Target: a density of 6.185 g/cm³ for SrAg2Si2 (I4/mmm), within 0.010 g/cm³. Parameter: biaxial strain in the (001) plane. Method: PBEsol in the unnamed plane-wave code. Only the settings -2, -1, 0, +1 and +2 % can be run.

The first run, at -2 %, gives 6.256 g/cm³. Given that the present value is too high and that stretching a crystal usually lowers its density, the appropriate next setting is -1 %. It gives 6.182 g/cm³.

The deviation from the target is within the tolerance, which ends the search. An interpolation between the runs places the exact value of 6.185 g/cm³ near -1.04 %.